To find the pressure for which the Fermi velocity of TiCu (WC type) equals 2.88 ×10⁵ m/s within 0.01 ×10⁵ m/s, we run a series of WC calculations in GPAW. All calculations start from structures that had already been relaxed with r2SCAN. We can run calculations at 0, 1.5, 3 and 4.5 GPa, and at no other settings.

The first run, at 0 GPa, gives 2.73 ×10⁵ m/s. With the first run already at an end of the range and its value too low, there was just one direction left to go. Moving that way to 3 GPa gave 2.83 ×10⁵ m/s. A straight line through the last two runs reaches the target at about 4.5 GPa. The nearest available setting is 4.5 GPa, which gives 2.88 ×10⁵ m/s. That is within the tolerance, so the search stops here.